## Looking through crystals that contain palladium for a target maximum atomic spin moment

Finding which of the 8 crystals that contain palladium has a maximum atomic spin moment of 3.10 μB, within 0.07 μB, meant calculating the candidates one after the other, which I did with LDA in GPAW. For each candidate, the mean nearest-neighbour distance is known from earlier calculations. Here they are:

<table>
<tr><th>candidate</th><th>structure</th><th>mean nearest-neighbour distance (Å)</th></tr>
<tr><td>Mn2AuPd</td><td>Heusler</td><td>2.6661</td></tr>
<tr><td>MnFeCo3Pd3</td><td>Pmmm</td><td>2.5146</td></tr>
<tr><td>CoPd</td><td>NiAs type</td><td>2.5746</td></tr>
<tr><td>FePd3</td><td>Cu3Au type</td><td>2.6786</td></tr>
<tr><td>Mn2FePd3</td><td>Cmmm</td><td>2.6142</td></tr>
<tr><td>FePd</td><td>CsCl type</td><td>2.5685</td></tr>
<tr><td>MnAlPd2</td><td>Heusler</td><td>2.6122</td></tr>
<tr><td>Ti2MnAl2FePd2</td><td>P-4m2</td><td>2.5645</td></tr>
</table>

The choice was guided by earlier results for crystals that contain palladium, where those with a larger mean nearest-neighbour distance mostly also have a larger maximum atomic spin moment.

1. The search began with Ti2MnAl2FePd2, at 0.29 μB.
2. This was too low, which called for a larger mean nearest-neighbour distance. I chose FePd3 at 2.6786 Å, and the result was 3.07 μB.

That makes this crystal the one being looked for, and the search stops here.